The goal is a band gap of 0.728 eV for Cd2Ag4GeSnS8 (Pm), give or take 0.007 eV. The question is what pressure gets there. We use BEEF-vdW calculations in VASP 6.6.1 to find out. The atom positions and cell shapes come from an earlier relaxation with r2SCAN. Runs were possible at a fixed set of settings only. These were 0, 1.5, 3 and 4.5 GPa.

At 0 GPa, the calculation gives 0.645 eV. The first run sat at one end of the range of settings, and its value was too low. That leaves only settings on one side. The next run uses 3 GPa. It gives 0.731 eV. The target is reached, and the search ends after two runs.